The search covers 12 crystals of space group P4/mmm, with the aim of finding a Young's modulus of 111.93 GPa (tolerance 8.00 GPa). Candidates were calculated one after another with PET-OMAD-S in UPET 0.3.1.

The table below lists the mean nearest-neighbour distance of each candidate as known from earlier calculations.

```
candidate  mean nearest-neighbour distance (Å)
TaW2Mo                                    2.75
GaAgTeSe                                  2.80
Rb2BrCl                                   3.35
ZrAlC2                                    2.22
ZrTiTaAl5                                 2.82
Pb2SeS                                    3.00
NaLiSc2S4                                 2.54
Y2CuIr                                    2.94
ScGaN2                                    2.18
Co2RuSi3                                  2.42
WS2O                                      2.11
AlGaRu2                                   2.58
```

For crystals of space group P4/mmm, earlier results indicate that the Young's modulus tends to be lower when the mean nearest-neighbour distance is larger. This was used to select the next candidate.

Starting with ZrTiTaAl5, the Young's modulus comes out as 165.06 GPa. Too high. Moving to a larger mean nearest-neighbour distance, the next candidate is Pb2SeS (3.00 Å), which yields 61.26 GPa. The linear estimate from the last two results is a mean nearest-neighbour distance of about 2.91 Å. The closest remaining candidate is Y2CuIr, with 2.94 Å, and it yields 106.93 GPa. With this result within the tolerance, the search is complete. It required three runs.